### Search over strain along [010] under uniaxial stress for a target volume per atom in NiRuWMo (Pmm2)

The target is a volume per atom of 13.666 Å³ for NiRuWMo (Pmm2), with a tolerance of 0.007 Å³. We vary the strain along [010] under uniaxial stress and compute each setting with PBEsol in VASP. We restrict the calculations to the settings -1.6, -0.8, 0, +0.8 and +1.6 %, since the setup admits no others.

At 0 %, the first calculation yields 13.720 Å³. The current value is too high. Since stretching a crystal usually gives it more volume, the search moves to -0.8 %, which gives 13.680 Å³.

The direction is right and the step too small. We run next at -1.6 %, which yields 13.643 Å³. The search ends without a match. Settings -1.6 % and -0.8 % sit next to each other and their results enclose 13.666 Å³, yet both miss the tolerance. The nearer one is -0.8 % at 13.680 Å³. Interpolating linearly between them gives roughly -1.10 %.